### The pressure at which Ni7IrSi8 (Cm) reaches a target volume per atom

We ask at which pressure the volume per atom of Ni7IrSi8 (Cm) reaches 12.029 Å³, within 0.020 Å³. We answer this with PBEsol calculations in VASP. Calculations are available only at 0, 2, 4 and 6 GPa.

Our first run uses 0 GPa and returns 12.163 Å³. The current result is too high. It is known that pressure lowers the volume per atom. This points to 2 GPa, which yields 12.038 Å³. It matches 12.029 Å³ within the tolerance. The search ends after two runs.